Among 9 crystals that contain zirconium, which one reaches a density of states near the Fermi level of 0.26 states/eV per atom within 0.01 states/eV per atom? The density of states near the Fermi level is calculated for a single candidate at a time, using PW91 in FLEUR MaX-R8.1. We took the crystal structures as relaxed beforehand with PBE. Each candidate comes with a known mean atomic mass, as listed below.

| candidate | structure | mean atomic mass (u) |
|---|---|---|
| ZrFeP | P-62m | 59.3 |
| ZrN | rock salt | 52.6 |
| Zr4ZnGeC2 | P-6m2 | 65.9 |
| ZrNi2 | cubic Laves | 69.5 |
| ZrN | NiAs type | 52.6 |
| Zr2Ti3N5 | R-3m | 39.6 |
| Zr2CN | C2/m | 52.1 |
| ZrHf2Nb2N5 | R-3m | 70.4 |
| Sr2ZrNbO6 | P4/mmm | 45.5 |

Within crystals that contain zirconium, earlier results show the mean atomic masses and densities of states near the Fermi level mostly rising together, with a higher mean atomic mass usually meaning a higher density of states near the Fermi level. This is what guides our choice. Our first choice is ZrN (rock salt). Its density of states near the Fermi level is 0.34 states/eV per atom. That is too high, so next comes a crystal with a lower mean atomic mass: Zr2CN, whose mean atomic mass is 52.1 u. It gives 0.26 states/eV per atom. This crystal meets the target of 0.26 states/eV per atom within the tolerance, which ends the search after two runs.